## Finding a wanted substitution energy among point defects in crystals that contain arsenic

I used r2SCAN in GPAW 26.7.0 to find which of 10 point defects in crystals that contain arsenic reaches a substitution energy of 2.18 eV. The tolerance was 0.10 eV, and each run covered one candidate. I looked up the distance to the site's neighbours for each candidate in earlier calculations. The table below lists them.

```
candidate	crystal structure	defect	mean distance to neighbours (Å)
AlGa3SbAs3	Pmm2	Si-doped, cell of 32 atoms	2.42
AlGaSbAs	R3m	Pb-doped, cell of 28 atoms	2.85
Al3AsPN	P3m1	Te-doped, cell of 24 atoms	2.61
GaB2As3	P3m1	C-doped, cell of 24 atoms	2.15
CsCd4As3	P4/mmm	Ba-doped, cell of 32 atoms	4.12
Ge3As4	I-43d	Ce-doped, cell of 28 atoms	2.88
ZrCuSiAs	P4/nmm	Sn-doped, cell of 32 atoms	2.72
GaAlAs2	Cm	Si-doped, cell of 32 atoms	2.41
OsAs2	Pnnm	Ge-doped, cell of 24 atoms	2.51
MgGa2SnAs4	I-42m	Hg-doped, cell of 40 atoms	2.64
```

Earlier results tell us something about point defects in crystals that contain arsenic. When the distance to the site's neighbours is larger, the substitution energy is mostly lower. I relied on that.

1. The search began with Ba-doped CsCd4As3. That gives −0.35 eV.
2. That is too low. So the next candidate has a smaller distance to the site's neighbours: Ce-doped Ge3As4, at 2.88 Å. It gives −2.28 eV.
3. Ce-doped Ge3As4 took the result further from the target. That shows the distance to the site's neighbours is only a rough guide. To raise the result, C-doped GaB2As3 is chosen, whose distance to the site's neighbours is smaller (2.15 Å). Its value is 2.99 eV.
4. A straight line through the last two points suggests a distance to the site's neighbours of about 2.26 Å. So I took Si-doped GaAlAs2, at 2.41 Å, the closest remaining match. That gives 2.12 eV.

This is the one. The search among the crystals stops here.